## Setting the density of ScNbPb2O6 (Amm2) by varying the biaxial strain in the (001) plane

Using UPET with PET-OMAD-S, runs at several settings were made to find the biaxial strain in the (001) plane at which the density of ScNbPb2O6 (Amm2) is 7.878 g/cm³, within 0.009 g/cm³. Only the settings -1.5, -1, -0.5 and 0 % were available for the runs.

Starting at 0 %, the calculation returns 7.854 g/cm³.

Physics gives a clear hint here: stretching a crystal usually lowers its density. With the value too low, the next setting to try was -0.5 %, and it produced 7.900 g/cm³. Neither -0.5 % nor 0 % meets the tolerance, although the target of 7.878 g/cm³ lies between their results and the two settings are neighbours. The closest result is 7.900 g/cm³, from -0.5 %. Drawing a straight line between both results gives about -0.26 % for the target.